At what share of O replaced by S does the lattice parameter a of Li2SnO3 (Cmc2_1) come to 11.368 Å within 0.100 Å? I determined this with PBEsol calculations in SIESTA 5.4.2. The available runs cover 0, 16.7, 66.7, 83.3 and 100 % and nothing in between.

At 0 % the result is 10.067 Å.

My first run used a setting at one end of the available range, and the value came out too low. That left only the settings on one side. I ran 16.7 % next, and it gave 10.350 Å.

By a linear estimate from the last two runs, the target lies near 77 %. I run the closest available setting, 83.3 %, and get 11.929 Å.

From a straight line through the last two runs I expect the target near 60 %, so I go to 66.7 %, the closest available. The result is 11.372 Å.

This lies close enough to the target of 11.368 Å, and I stopped after four runs.